Picking one of the crystals that contain zirconium by its formation energy

Using PBEsol in VASP, we calculate the formation energy of 12 crystals that contain zirconium, one at a time, until we find one at -0.3493 eV/atom within 0.0400 eV/atom.

Here is the mean atomic mass of each candidate, known before the search begins.

| candidate | structure | mean atomic mass (u) |
|---|---|---|
| ZrHf2AsC | R3m | 107 |
| MgZrInIr | F-43m | 106 |
| ZrNbSi4 | Amm2 | 49 |
| Zr2TaWSi4 | Pmmm | 82 |
| ZrW2 | cubic Laves | 153 |
| ZrTa2Mo3C6 | P2/m | 68 |
| Zr4CrC2N3 | I4/mmm | 48 |
| CaZrIr4 | Pmma | 150 |
| Zr3HfSi4Se4 | I4mm | 73 |
| ZrTiSe4 | P2_1/m | 76 |
| SrZrAl2O6 | I-42m | 33 |
| ZrHf2NbSi4 | Pmmm | 82 |

We can use what earlier results tell us about crystals that contain zirconium. In these, the ones with a higher mean atomic mass mostly also have a higher formation energy, and this steers the search. Our first calculation is for ZrNbSi4, with a result of -0.6175 eV/atom. We are too low, which points to a crystal with a higher mean atomic mass. With 68 u, ZrTa2Mo3C6 fits, and it gives -0.3416 eV/atom. That makes this crystal the one we wanted, and the search is done.